# Setting biaxial strain in the (001) plane to reach a given density in HfNi2Si2 (I4/mmm)

HfNi2Si2 (I4/mmm): vary biaxial strain in the (001) plane until the density is 8.544 g/cm³ (tolerance 0.010 g/cm³). Calculated with PET-OMat-S using UPET. Runs are available only at -1.6, -0.8, 0, +0.8 and +1.6 %.

Initial setting 0 %, result 8.641 g/cm³. Value so far is too high. Since stretching a crystal usually lowers its density, the next setting is +1.6 %, which gives 8.541 g/cm³. The result is close enough to 8.544 g/cm³. Search ends. For reference: 8.544 g/cm³ exactly at about +1.552 % (interpolated).